Which of the crystals that contain tellurium has the target band gap?

The aim is to find, among 14 crystals that contain tellurium, one whose band gap is 1.2 eV to within 0.1 eV. Each candidate is calculated in turn with HSE12, using VASP. The geometries come from an earlier relaxation with r2SCAN. The mean atomic mass of each candidate is known beforehand and is shown below.

| candidate | mean atomic mass (u) |
|---|---|
| BeTe (NiAs type) | 68.3 |
| Al2TeSeS (Cc) | 58.5 |
| AlCuTeS (P-4) | 62.5 |
| Cu2HgGeTe2S2 (Fmm2) | 90.0 |
| ZnCu2GeTe4 (I-4) | 96.9 |
| AlGa3Te2Se2S2 (P1) | 71.3 |
| Al3GaTe2Se2S2 (P1) | 62.8 |
| Cu2HgGeTe3S (Cm) | 101.9 |
| Al2Cu2TeSeS2 (P1) | 56.5 |
| MgTe (zinc blende) | 76.0 |
| Cu2HgGeTeS3 (Cm) | 78.0 |
| HfRuTe (half-Heusler) | 135.7 |
| BiTe (rock salt) | 168.3 |
| AlGaTeSeS (Cc) | 67.1 |

In earlier results for crystals that contain tellurium, the ones whose mean atomic mass is higher mostly have a band gap that is smaller, so the mean atomic mass is a useful guide here.

1. Our first calculation is for Al2Cu2TeSeS2 and gives 2.7 eV.
2. The result is too high, so the next mean atomic mass should be higher. Cu2HgGeTe2S2 has 90.0 u. It gives 0.7 eV.
3. Following a straight line through the two latest results, we aim for a mean atomic mass of about 81.6 u. That points to Cu2HgGeTeS3 (78.0 u), which gives 1.2 eV.

This crystal meets the requirement, which finishes the search after three runs.